Calculations with PBE in CP2K 2026.2 locate the biaxial strain in the (001) plane that brings the strain normal to the plane of Li5PS4Cl2 (Amm2) to -0.6 %, within 0.1 %. Results are available solely for -1, -0.5, +0.5 and +1 %.

A first calculation at -1 % yields 0.7 %. The result is too high, and because a crystal that is stretched in a plane usually gets thinner across it, the correction points toward +0.5 %. The run there gives -0.3 %.

By a straight line through the two latest runs, the target lies at about +0.95 %, so +1 % is next, giving -0.7 %. As this lies within the tolerance, no further runs are needed. The search took three runs.